Calculations with mBJ in VASP are used to identify the biaxial strain in the (001) plane that brings the band gap of Al2Ga2SiO8 (Cm) to 5.408 eV, within 0.010 eV. The calculations rest on crystal structures obtained beforehand by relaxation with r2SCAN. Only the settings -0.75, 0, +0.75 and +1.5 % are accessible to calculation.

The first run, at 0 %, gives 5.501 eV. The value exceeds the target, but one run gives no indication of the direction to take. A second run at +1.5 % gives 5.306 eV. A linear estimate based on the last two results places the target near +0.72 %. The run is therefore made at +0.75 %, the closest available setting, and yields 5.406 eV. This agrees with the target within the tolerance, so no further calculation is required.